# Finding the share of P replaced by As at which TaP (I4_1md) reaches a target longitudinal speed of sound

At which share of P replaced by As does the longitudinal speed of sound of TaP (I4_1md) reach 5.316 km/s, within 0.040 km/s? This section answers the question with PBEsol calculations in VASP 6.6.1. Calculations are available only at 0, 25, 50, 75 and 100 %.

The initial run is made at 100 % and gives 5.166 km/s. A value that is too low at the extreme setting of the range leaves only one direction open. The search continued with 50 % and obtained 5.498 km/s. A linear estimate from the last two runs places the target near 77 %. The closest setting that can be used is 75 %, and it yields 5.324 km/s. With this result inside the tolerance, the search is complete.